The aim is to find the pressure at which the mean nearest-neighbour distance of VMoS4 (P-6m2) equals 2.3757 Å to within 0.0004 Å. Calculations were performed with vdW-DF-cx in SIESTA. Within this data set, the setting takes the values 0, 0.5, 1, 1.5 and 2 GPa only.

At 0 GPa, the first calculation yields 2.3843 Å. The value obtained so far is too high, and pressure usually brings the atoms closer together. The search therefore moved to 0.5 GPa, where the result is 2.3821 Å. From a straight line through the previous two runs, the target is expected at about 1.95 GPa. The next run was therefore made at 2 GPa and gives 2.3756 Å. With this result inside the tolerance, the search is complete. It required three runs.